At which strain along [010] under uniaxial stress does the minimum direct gap of ScAlO3 (C2/m) come to 3.973 eV, within a tolerance of 0.010 eV? Calculations with RPBE, carried out in SIESTA, are used to answer this. Prior to these calculations, the crystal structures were relaxed with PBE. Runs were possible at -3, -2, -1 and 0 % only, and the discussion below is confined to these settings.

Beginning at 0 %, the first run returns 4.034 eV. The value obtained at the extreme setting used first is too high. This leaves only the settings on one side to be examined, beginning with -2 %, for which the calculation gives 3.910 eV. From the last two runs, a linear estimate gives about -1.0 %. Of the available settings, -1 % lies closest, and it yields 3.974 eV. This lies within the tolerance, and the search therefore ends after three runs.